Which of 10 crystals of space group Cm has a longitudinal speed of sound of 4.03 km/s, within 0.08 km/s? To answer this, we run Stillinger-Weber calculations in LAMMPS, one candidate at a time.

The following table gives the mean atomic mass for each candidate, which is known before the search.

```json
[
  {"candidate": "Zn5SeS4", "mean atomic mass (u)": 53},
  {"candidate": "ZnHg3Te2Se2", "mean atomic mass (u)": 135},
  {"candidate": "Zn5HgTe5S", "mean atomic mass (u)": 100},
  {"candidate": "ZnCd3HgS5", "mean atomic mass (u)": 76},
  {"candidate": "Cd6TeSe4S", "mean atomic mass (u)": 96},
  {"candidate": "ZnCdHg4S6", "mean atomic mass (u)": 98},
  {"candidate": "Hg4Te2SeS", "mean atomic mass (u)": 146},
  {"candidate": "Cd2Hg3Te4Se", "mean atomic mass (u)": 142},
  {"candidate": "Hg7Te5Se2", "mean atomic mass (u)": 157},
  {"candidate": "Zn5HgSe2S4", "mean atomic mass (u)": 68}
]
```

Earlier results show a trend for crystals of space group Cm. When their mean atomic mass is higher, their longitudinal speed of sound is mostly lower, so I let this guide the choice. We start with Hg7Te5Se2, whose longitudinal speed of sound comes out at 2.83 km/s. This is below the target, so we pick a crystal with a lower mean atomic mass next: Zn5HgTe5S, with a mean atomic mass of 100 u. It gives 3.95 km/s. This matches 4.03 km/s within the tolerance, so the search ends here after two runs.